Runs with PBEsol in Quantum ESPRESSO were carried out on Al2Ga2InP5 (I-4m2) to find the biaxial strain in the (001) plane that gives a volume per atom of 21.23 Å³, within 0.05 Å³. The runs are limited to -4.5, -3, -1.5 and 0 %, and no other settings can be calculated.

A first run was made at −4.5 %, giving 20.18 Å³. With the value so far being too low, the search is moved towards −3 %, because stretching a crystal usually gives it more volume. This run gives 20.54 Å³. A linear estimate from the last two runs places the target near −0.1 %. The closest available setting is 0 %, where 21.21 Å³ was obtained. The tolerance is met, so the search is ended here.